I had 8 crystals of space group Immm that contain selenium and wanted one with a bulk modulus of 60.2 GPa, give or take 0.5 GPa. Using r2SCAN in the unnamed plane-wave code, I calculated the bulk modulus for one candidate after another.

For each candidate, the formation energy is known from earlier calculations. Here are the values.

```
candidate  formation energy (eV/atom)
Mg2SnSe3                      -1.0455
Lu2Se3                        -2.0870
Y2Se3                         -2.2008
Al2Se3                        -0.8338
Sc2Se3                        -1.9585
Ge3Se2S                       -0.1360
In2Se3                        -0.5841
Sn3Se2S                       -0.4035
```

Earlier results offer a useful hint for crystals of space group Immm that contain selenium. Those with a higher formation energy mostly also have a higher bulk modulus, so I chose with that in mind.

The search opens with Sc2Se3, whose bulk modulus turns out to be 52.1 GPa.

Since the value is too low, I chose Mg2SnSe3, with a formation energy of -1.0455 eV/atom, which is higher. The result is 59.9 GPa.

So this is the crystal the search was meant to find.